Finding the strain along [001] under uniaxial stress that gives MgZn4O5 (C2/m) the wanted band gap

At which strain along [001] under uniaxial stress does the band gap of MgZn4O5 (C2/m) reach 3.164 eV, within 0.006 eV? I ran HSE06@PBE calculations in GPAW 26.7.0 to find out. These runs start from structures that r2SCAN had already relaxed. For this check, the available settings are 0, +0.75, +1.5 and +2.25 %, so the answer has to come from one of those.

Starting point 0 %, result 3.238 eV. The value from the first run is too high, and that run used the end setting of the range. So the only settings worth trying are on the opposite side. With +1.5 % the result is 3.166 eV. That is within the tolerance, so the search stops here.